### Search among crystals of space group P-4m2 that contain carbon for a target elastic constant C11

The search concerns 11 crystals of space group P-4m2 that contain carbon, of which one with an elastic constant C11 of 162.82 GPa (within 8.00 GPa) is wanted. Each elastic constant C11 is calculated separately with MACE-MPA-0 in MACE 0.3.16. For each candidate, the formation energy from earlier calculations is shown in the table.

```
candidate    formation energy (eV/atom)
Al2CO                             -1.34
TaSnC2                             0.42
TiSi3C4                           -0.15
Mg2Co3Cu3C2                        0.10
NbSi3C4                           -0.07
NbSnC2                             0.47
ZrSnC2                             0.43
Ga2Fe3Mo3C2                        0.02
Cr3Ga2Fe3C2                       -0.06
NbSiC2                             0.14
GePb2C                             0.89
```

Among crystals of space group P-4m2 that contain carbon, a lower elastic constant C11 is mostly seen where the formation energy is higher, according to earlier results. This guides the selection.

The search starts with TaSnC2, giving 188.96 GPa.

Too high a value is obtained, so the search moves to a higher formation energy. For NbSnC2, with 0.47 eV/atom, the result is 145.36 GPa.

The value lies below the target. The next candidate, ZrSnC2, has a lower formation energy (0.43 eV/atom) and yields 175.12 GPa.

The search was stopped after three runs. A formation energy between 0.43 eV/atom and 0.47 eV/atom is indicated for the wanted crystal, but none of the remaining candidates lies in that interval. The nearest value, 175.12 GPa, was found for ZrSnC2.